The task is to find the pressure at which ZrTiGe2O6 (P4/mmm) has a mean nearest-neighbour distance of 2.076 Å. A result within 0.001 Å counts. We use LDA in CP2K. Our choice is limited to 0, 2, 4, 6 and 8 GPa. Any other setting is outside what we can compute.

We begin with a run at 6 GPa. It returns 2.061 Å. We are too low at the moment. Recall that pressure usually brings the atoms closer together. This points us to 2 GPa, which gives 2.072 Å. A linear estimate gives about 0.5 GPa. We pick 0 GPa, the closest available setting. The run gives 2.078 Å. So the available settings are not fine enough. The target of 2.076 Å falls between the results for 0 GPa and 2 GPa, two neighbours, and both miss. The closer result is for 0 GPa: 2.078 Å. A linear estimate places the target at about 0.7 GPa.